PBE calculations in CP2K 2026.2 are used to find the strain along [001] under uniaxial stress that gives Zr2CN (P4/mmm) a density of 7.04 g/cm³. A result within 0.01 g/cm³ counts as a match. No setting other than -3, -1.5, 0, +1.5 and +3 % is open for a run.

Starting at 0 % gives a value of 6.90 g/cm³. So far the result is too low. Since stretching a crystal usually lowers its density, the search moves to −3 %. The value there is 7.03 g/cm³. This lies close enough to the target of 7.04 g/cm³. The search stops after two runs.